For BaSrZr2O6 (Pmm2), we search for the strain along [001] under uniaxial stress that gives a mean nearest-neighbour distance of 2.1887 Å within 0.0010 Å, using LDA in VASP 6.6.1. A run is possible at -2.4, 0, +1.2 and +2.4 %, and at no setting in between or beyond.

A first run at 0 % returns 2.1915 Å. The result exceeds the target. To learn which way to move, we add a run at +2.4 % and get 2.1779 Å. The runs at 0 % and +2.4 % enclose the target. A run at +1.2 %, between the two, yields 2.1854 Å. No setting meets the target. The results at 0 % and +1.2 %, two neighbouring settings, bracket 2.1887 Å, but neither lies within the tolerance. The closest is 0 %, with 2.1915 Å, and a straight line between the two results reaches the target at about +0.6 %.